For GaIn6SbAs6 (R3m), the pressure was sought at which the density equalled 5.529 g/cm³ to within 0.007 g/cm³. All runs used WC in SIESTA 5.4.2. No runs could be made outside the settings 0, 0.5, 1 and 1.5 GPa.

A first calculation at 0 GPa returned 5.480 g/cm³. The last result was too low. The next setting, 0.5 GPa, was chosen on the side indicated by the fact that pressure raises the density. It gave 5.528 g/cm³. That value lay within the tolerance, and the search was closed.